Which of 13 crystals of space group I4_1/amd that contain oxygen has a density of 5.0 g/cm³, within 0.2 g/cm³? The density is calculated for one candidate at a time with SevenNet-l3i5 in SevenNet. Each candidate's mean atomic mass, known beforehand, is given in the table below.

| candidate | mean atomic mass (u) |
|---|---|
| TaO2 | 71.0 |
| ZrSiO4 | 30.6 |
| CeSiO4 | 38.7 |
| NbO2 | 41.6 |
| Cu2PbO2 | 73.3 |
| YPO4 | 30.6 |
| NaScO2 | 25.0 |
| ZnCuO2 | 40.2 |
| SnO2 | 50.2 |
| VO2 | 27.6 |
| MgZnO2 | 30.4 |
| SbO2 | 51.3 |
| CeSnO4 | 53.8 |

Earlier results for crystals of space group I4_1/amd that contain oxygen show that those with a higher mean atomic mass mostly have a higher density. This guides the choice of candidate. The first calculation, for TaO2, yields 9.6 g/cm³. The value lies above the target, so NaScO2, whose mean atomic mass of 25.0 u is lower, is calculated next, giving 3.6 g/cm³. From the last two results, a linear estimate suggests a mean atomic mass of about 35.7 u. The remaining candidate nearest to this is CeSiO4 (38.7 u), giving 4.9 g/cm³. This crystal meets the target within the tolerance and is the one sought, found after three runs.